Among 8 crystals of space group C2/m that contain phosphorus, I want one whose shear modulus is 110 GPa, within 4 GPa. I run PBEsol in VASP, one candidate after another. Each candidate's mean nearest-neighbour distance, taken from earlier calculations, is shown below.

```
candidate   mean nearest-neighbour distance (Å)
SrCaCd4P4                                  2.68
Ba3SrLi4P4                                 2.79
BaSr3Li4P4                                 2.75
TaP2                                       2.44
Ca6AsP2I3                                  2.95
K4AgAuP2                                   2.85
NbP2                                       2.45
Ca6As2PI3                                  2.97
```

Previous results for crystals of space group C2/m that contain phosphorus link mean nearest-neighbour distance and shear modulus. Those with a larger mean nearest-neighbour distance mostly have a lower shear modulus, and I choose on that basis.

I begin with SrCaCd4P4 and get a shear modulus of 37 GPa.

Below target. The next choice is TaP2, with a smaller mean nearest-neighbour distance of 2.44 Å, giving 120 GPa.

A linear estimate gives a mean nearest-neighbour distance of about 2.47 Å. Among the remaining candidates, NbP2 is closest with 2.45 Å. It gives 110 GPa.

That matches 110 GPa, so the search ends here.